The search concerns K2Se (antifluorite) and asks which biaxial strain in the (001) plane brings its density to 2.218 g/cm³, within 0.007 g/cm³. The answer is obtained from r2SCAN calculations in VASP. Calculations are available only at -1.5, 0, +1.5 and +3 %.

Starting at 0 %, the calculation gives 2.301 g/cm³. The value obtained so far is too high. Since stretching a crystal usually lowers its density, the next setting is +1.5 %, which gives 2.258 g/cm³. A straight line through the two most recent results suggests the target near +2.9 %. The closest available setting is at +3 %, and there the value is 2.215 g/cm³. With this result inside the tolerance, the search is complete after three runs.

The runs described above are listed below in the order in which they were carried out.

\begin{tabular}{lr}
\hline
strain (\%) & density (g/cm³) \\
\hline
0 & 2.301 \\
1.5 & 2.258 \\
3 & 2.215 \\
\hline
\end{tabular}